I search 12 films that contain magnesium for an ionisation energy of 5.534 eV, within 0.060 eV, calculating each candidate in turn with PBEsol in VASP. The table gives the band gap of each candidate, taken from earlier calculations.

| candidate | crystal structure | film | band gap (eV) |
|---|---|---|---|
| MgPbSeS(11-20) | P-6m2 | 5.9 Å | 0.5 |
| MgPbS2(010) | Pmmn | 14.2 Å | 1.3 |
| MgHgTe2(11-20) | R3m | 4.6 Å | 1.9 |
| Mg4ZnO5(110) | C2/m | 11.3 Å | 1.8 |
| MgZn2CdTe4(010) | Cm | 8.8 Å | 1.8 |
| CaMgS2(11-20) | R-3m | 5.7 Å | 1.5 |
| Mg2Zn2Te3S(010) | Cm | 10.6 Å | 2.0 |
| KMgAs(11-20) | P6_3mc | 8.9 Å | 0.6 |
| MgSiAs2(110) | I-42d | 10.5 Å | 0.9 |
| MgVO3(110) | Cmcm | 9.3 Å | 0.4 |
| Mg3P2(11-20) | P-3m1 | 8.3 Å | 0.9 |
| MgZnO2(11-20) | R3m | 9.7 Å | 1.9 |

I choose the next candidate using a trend seen earlier for films that contain magnesium: where the band gap is larger, the ionisation energy is mostly higher as well.

1. For Mg3P2(11-20), the first candidate, the ionisation energy comes out as 4.373 eV.
2. Below the target. A crystal with a larger band gap comes next, Mg4ZnO5(110) with 1.8 eV, giving 5.092 eV.
3. Since this falls short, the next candidate should have a larger band gap. I choose Mg2Zn2Te3S(010), at 2.0 eV, and get 5.509 eV.

With this crystal the search is complete after three runs.